SnPbTeSe (P4/mmm): finding the pressure that gives the wanted density

I want to know at which pressure the density of SnPbTeSe (P4/mmm) reaches 7.620 g/cm³, within 0.030 g/cm³. I answer this with PBEsol calculations in VASP 6.6.1. The available runs cover 0, 1, 2, 3 and 4 GPa and nothing in between.

My first calculation is at 4 GPa. It gives 7.881 g/cm³. At this point the value was too high, and it is known that pressure raises the density. Following that, I tried 3 GPa, which gave 7.758 g/cm³. From a straight line through the last two runs I expect the target near 1.9 GPa, so I go to 2 GPa, the closest available. The result is 7.629 g/cm³. That is close enough, so no further runs were needed.

Each run discussed in this entry appears in the following table, in the order it was made.

| pressure (GPa) | density (g/cm³) |
|---|---|
| 4 | 7.881 |
| 3 | 7.758 |
| 2 | 7.629 |